We had 10 crystals that contain sulfur and wanted one with a density of 2.49 g/cm³, give or take 0.10 g/cm³. Each candidate took its own CHGNet 0.3.0 calculation in the chgnet package, one after the other. We already had the mean atomic mass for each candidate, as the table below shows.

```
candidate,mean atomic mass (u)
MnS (rock salt),43
MoTeS (F-43m),85
LiNdSO (P4/nmm),50
NbInS4 (Cmmm),56
MgCdS2 (P3m1),50
VS2 (Pa-3),38
RuS2 (rutile),55
Pb2TeS (P4/nmm),144
KZrCuS3 (Cmcm),48
Mg5CdS6 (Cm),36
```

Among crystals that contain sulfur, earlier results showed a higher mean atomic mass mostly going with a higher density, and that guided which candidate we picked.

1. The first candidate was MgCdS2, and its density came out as 3.37 g/cm³.
2. It was too high, so we went for a crystal with a lower mean atomic mass. That was VS2, at 38 u, and it came out at 3.94 g/cm³.
3. This time the rule of thumb failed. VS2 took us further from the target, so the mean atomic mass was not all that counted. We kept going. With the result above the target, we chose Mg5CdS6, which had a lower mean atomic mass at 36 u, and got 2.50 g/cm³.

This was the crystal we wanted, so we stopped there.